We want the thickness of a film with (100) faces at which Zr4TiC5 (C2/m) has a surface energy of 3.945 J/m², to within 0.005 J/m². To find it we run PET-MAD-S 1.6 in UPET at several settings. Only 4.7, 9.5, 14.2 and 19 Å are available as settings for a run.

At 19 Å the result is 3.855 J/m². With the first run at an end of the range and its value too low, there is just one side left to search. Next in line is 9.5 Å, giving 3.863 J/m². The last step went the right way but not far enough, so we go further, to 4.7 Å. It gives 3.946 J/m². Target reached: 4.7 Å gives 3.946 J/m², close enough to 3.945 J/m².